Using the unnamed code with r2SCAN, I searched for the pressure at which the basal-plane Drude plasma energy of Ru (hcp) comes to 8.947 eV, within 0.020 eV. The settings we could run are 0, 4, 8, 12 and 16 GPa. Nothing in between was computed.

Starting point 4 GPa, result 8.723 eV. The value is below the target, but one run says nothing about the slope. A second run at 0 GPa gives 8.623 eV. Drawing a straight line through the last two results puts the target near 13.0 GPa. I ran the nearest setting, 12 GPa, and got 8.912 eV. That moved toward the target but fell short. The next run, at 16 GPa, gives 9.003 eV. Neither 12 GPa nor 16 GPa gets within the tolerance, although the target of 8.947 eV lies between their results and the two settings are neighbours. Closest result: 8.912 eV, from 12 GPa. By linear interpolation the target corresponds to about 13.5 GPa.